Which of the crystals that contain platinum has the wanted volume per atom

Of 14 crystals that contain platinum, one is sought whose volume per atom is 18.0 Å³, within 0.2 Å³. Runs use LAK in VASP, one candidate after another.

The table lists the mean atomic mass of each candidate, which is already known.

<table>
<tr><th>candidate</th><th>structure</th><th>mean atomic mass (u)</th></tr>
<tr><td>HfPt2</td><td>I4/mmm</td><td>189.55</td></tr>
<tr><td>Ni3PtSi8</td><td>Pm-3m</td><td>49.65</td></tr>
<tr><td>GaPt3</td><td>Cu3Au type</td><td>163.74</td></tr>
<tr><td>ZrCoPt2Si4</td><td>Pm</td><td>81.58</td></tr>
<tr><td>Pt3Rh</td><td>Cu3Au type</td><td>172.04</td></tr>
<tr><td>YPt3</td><td>Cu3Au type</td><td>168.54</td></tr>
<tr><td>AlPt3</td><td>Cu3Au type</td><td>153.06</td></tr>
<tr><td>PtSb</td><td>zinc blende</td><td>158.42</td></tr>
<tr><td>Cu3Pt</td><td>Cu3Au type</td><td>96.43</td></tr>
<tr><td>CoPtSi4</td><td>P4/mmm</td><td>61.06</td></tr>
<tr><td>GaPt</td><td>P2_13</td><td>132.40</td></tr>
<tr><td>Li2GaPt</td><td>F-43m</td><td>69.67</td></tr>
<tr><td>NiPt2Ru</td><td>P4/mmm</td><td>137.48</td></tr>
<tr><td>InPt3</td><td>Cu3Au type</td><td>175.01</td></tr>
</table>

Earlier results suggest a rule for crystals that contain platinum. Those with a higher mean atomic mass mostly show a larger volume per atom, and the next candidate is picked accordingly.

1. ZrCoPt2Si4 is calculated first and gives 15.2 Å³.
2. That is too low, so next comes a crystal with a higher mean atomic mass: GaPt, at 132.40 u. It gives 15.4 Å³.
3. Too low. The next candidate should have a higher mean atomic mass, so YPt3 (168.54 u) is tried. It gives 18.1 Å³.

This is the crystal that was looked for, so the search ends here.